Question: for which biaxial strain in the (010) plane is the minimum direct gap of YTaO4 (P2/c) equal to 4.309 eV, within 0.005 eV? I settle it with calculations at the LDA level in VASP. I did not relax the structures again, as this had been done beforehand with PBE. Runs are only possible at -1, 0, +1 and +2 %.

At 0 % I obtain 4.285 eV. Since the result is too low and a single run shows no direction, I add a run at +1 %. It yields 4.251 eV. From the last two points, a straight line gives roughly -0.7 %. The closest setting I can use is -1 %, and it gives 4.310 eV. This satisfies the tolerance, so no further run is needed.

I collect all of these runs in the following table, in the order in which I made them.

| strain (%) | minimum direct gap (eV) |
|---|---|
| 0 | 4.285 |
| 1 | 4.251 |
| -1 | 4.310 |